Among 12 bismuth-doped crystals, one is to be found whose change in volume per atom equals 1.483 % within a tolerance of 0.100 %. The candidates are calculated one after another, with PBEsol in GPAW 26.7.0. For each candidate, the distance to the site's neighbours has been calculated previously. These values are collected in the table.

| candidate | crystal structure | defect | mean distance to neighbours (Å) |
|---|---|---|---|
| Ca4SiGe | P4/mmm | Bi-doped, cell of 24 atoms | 3.25 |
| Si4Ge3Sn2C3 | P3m1 | Bi-doped, cell of 36 atoms | 2.41 |
| SiC | zinc blende | Bi-doped, cell of 32 atoms | 2.16 |
| AlGaTeS2 | Imm2 | Bi-doped, cell of 30 atoms | 2.70 |
| TaNbC2 | P-6m2 | Bi-doped, cell of 32 atoms | 2.31 |
| Si3N4 | I-43d | Bi-doped, cell of 28 atoms | 2.16 |
| InSb | zinc blende | Bi-doped, cell of 32 atoms | 2.88 |
| Se | P3_121 | Bi-doped, −2.25% biaxial strain in the (0001) plane, cell of 27 atoms | 2.74 |
| Si5Ge6Sn | Pmm2 | Bi-doped, cell of 24 atoms | 2.76 |
| SiGe | P-6m2 | Bi-doped, +0.8% biaxial strain in the (0001) plane, cell of 36 atoms | 2.67 |
| Ge2TeSe | R3m | Bi-doped, cell of 32 atoms | 2.92 |
| WC | WC type | Bi-doped, cell of 36 atoms | 2.37 |

Earlier results for bismuth-doped crystals show that those with a larger distance to the site's neighbours mostly have a smaller change in volume per atom. This is used to guide the choice of the next candidate.

1. The first candidate is Bi-doped Ge2TeSe, and its change in volume per atom is found to be -0.553 %.
2. A value below the target calls for a crystal with a smaller distance to the site's neighbours. The choice falls on Bi-doped SiGe (2.67 Å), which yields 0.861 %.
3. This is too low, so a crystal with a smaller distance to the site's neighbours is taken next: Bi-doped Si4Ge3Sn2C3, whose distance to the site's neighbours is 2.41 Å. It gives 1.455 %.

Since the target of 1.483 % is met within the tolerance, this crystal is taken as the answer.